For CuAgAu4Sn6 (P3m1), we looked for the strain along [0001] under uniaxial stress at which the mean nearest-neighbour distance was 2.768 Å, give or take 0.001 Å. We ran PET-MAD-S 1.6 in UPET at one setting after another. We restricted ourselves to 0, +0.5, +1 and +1.5 %, because no calculations could be carried out at any other setting.

We began with a run at 0 %, which gave 2.763 Å.

We were too low at this stage. Since stretching a crystal usually moves its atoms apart, we moved to +0.5 %, on the side that should correct this. That run gave 2.768 Å. With 2.768 Å at +0.5 %, we had reached the target of 2.768 Å. The search took two runs.